Question: at which biaxial strain in the (0001) plane does the Fermi velocity of MnSb (NiAs type) reach 4.00 ×10⁵ m/s, within 0.04 ×10⁵ m/s? Calculations with PBE in GPAW are used to answer it. Only the following settings can be checked: -2, -1, 0, +1 and +2 %.

A first calculation at -2 % returns 3.80 ×10⁵ m/s. Too low at the extreme setting means every candidate left lies on one side of it. The next run uses 0 % and returns 4.25 ×10⁵ m/s.

On a linear estimate the target lies at about -1.1 %. Running at the nearest available setting, -1 %, yields 4.03 ×10⁵ m/s. This lies within tolerance of the target of 4.00 ×10⁵ m/s, and the search ends after three runs.

The table below gives every run from this memo, in order of execution.

```
strain (%)  mean Fermi velocity (×10⁵ m/s)
-2                                    3.80
0                                     4.25
-1                                    4.03
```